Finding a crystal with a chosen change in volume per atom among bismuth-doped crystals

The aim is to find, among 14 bismuth-doped crystals, one whose change in volume per atom comes to 3.493 %, within 0.200 %. I ran PBE in VASP 6.6.1 for one candidate at a time.

Each candidate's distance to the site's neighbours is known from earlier calculations and is given in the following table.

```
candidate  crystal structure                      defect  mean distance to neighbours (Å)
Si2Ge2C                  R3m  Bi-doped, cell of 30 atoms                            2.678
PtIrSi2               Pmn2_1  Bi-doped, cell of 32 atoms                            2.784
Be4Se3S                P-43m  Bi-doped, cell of 32 atoms                            2.456
CaMn2Sb2               P-3m1  Bi-doped, cell of 30 atoms                            2.799
IrTeSe                    R3  Bi-doped, cell of 24 atoms                            2.759
Mg2GeSnO6                 R3  Bi-doped, cell of 40 atoms                            2.245
Te5Se                     P2  Bi-doped, cell of 24 atoms                            3.012
Ba2TaSnO6             P4/mmm  Bi-doped, cell of 40 atoms                            2.312
VO2                 P4_2/mnm  Bi-doped, cell of 24 atoms                            2.257
HfTiO4              P2_12_12  Bi-doped, cell of 24 atoms                            2.234
SnPbSeS                 Pmm2  Bi-doped, cell of 32 atoms                            3.146
Ga3SbAs2                P3m1  Bi-doped, cell of 36 atoms                            2.713
Si2GeSn                  R3m  Bi-doped, cell of 28 atoms                            2.809
Ga2SbAs                 Pmm2  Bi-doped, cell of 24 atoms                            2.742
```

I chose candidates using a trend from earlier results for bismuth-doped crystals. Within this group, a larger distance to the site's neighbours is mostly accompanied by a smaller change in volume per atom. First I calculated Bi-doped IrTeSe and got 0.533 %. The result was below the target, so the next run was Bi-doped Ba2TaSnO6, with its smaller distance to the site's neighbours of 2.312 Å. It gave 3.358 %. This crystal is the one I was looking for, so the search ends here.